At which pressure does the lattice parameter a of Nb5CN4 (R-3m) come to 3.112 Å, within 0.003 Å? This was determined from PBEsol calculations in the unnamed code. Within this study, runs can be made at 0, 5, 10 and 20 GPa and at no other setting.

Our initial setting of 10 GPa gives 3.081 Å. At this stage the result was too low. It is known that pressure usually shortens the lattice parameters, so 0 GPa was chosen next, giving 3.112 Å. The result agrees with the target of 3.112 Å within the tolerance, so the search stopped here.